A band gap of 1.06 eV, within 0.07 eV, is to be found among 9 crystals that contain aluminium. Calculations with r2SCAN in GPAW are carried out for one candidate at a time. Relaxation of the crystal structures had been carried out with PBE before the present calculations were made.

Values of the mean atomic mass, known beforehand for every candidate, are collected in the following table.

```
candidate,structure,mean atomic mass (u)
Al2CuPt,P4mm,78.15
Zn2Al3InO8,Cm,32.47
K2NaAlAsP,Ima2,39.01
GaAlAs2,P3m1,61.64
AlSb,P4/mmm,74.37
Al4Ni3Pt,R3,59.89
Al2SbP,R3m,51.67
AlP,R-3m,28.98
AlNi,P4/mmm,42.84
```

Earlier results for crystals that contain aluminium show that those with a higher mean atomic mass mostly have a smaller band gap. This is used to guide the choice of candidates.

A value of 2.63 eV results for Zn2Al3InO8, the first candidate. A crystal with a higher mean atomic mass is needed because the last value is too high. The choice falls on GaAlAs2 (mean atomic mass 61.64 u), which gives 1.10 eV. Since this value lies within the tolerance, the crystal is identified as the one that was sought, two runs having been made in all.